# Finding the right strain along [001] under uniaxial stress for a chosen density in Pt3Se4S2 (Cm)

Calculations with LDA, run in GPAW, are used here to find the strain along [001] under uniaxial stress that brings the density of Pt3Se4S2 (Cm) to 9.789 g/cm³ within 0.007 g/cm³. Runs are possible at -1, 0, +1 and +2 %, and at no other settings.

At 0 %, the starting point, the result is 9.745 g/cm³. The result so far is too low, and physics points the way: stretching a crystal usually lowers its density. Moving accordingly to −1 % gives 9.788 g/cm³. This lands close enough to the target of 9.789 g/cm³, and the search stops there.